Worked example: which strain along [001] under uniaxial stress yields the wanted transverse strain for TiAl (P4/mmm)

We want the strain along [001] under uniaxial stress at which TiAl (P4/mmm) has a transverse strain of -0.21 %. A deviation of up to 0.02 % is acceptable. The calculations use HSE06 in the unnamed code. Runs are possible only at the settings -1, -0.5, +0.5 and +1 %.

At -0.5 %, the calculation gives 0.13 %. The value so far is too high. We know that a crystal that is stretched in one direction usually shrinks across it. This tells us which side to search. The next setting is +0.5 %, and it gives -0.10 %. We draw a straight line through the last two results. It meets the target near +0.98 %. We run at +1 %, the closest setting, and get -0.22 %. This is within the tolerance. The search ends here.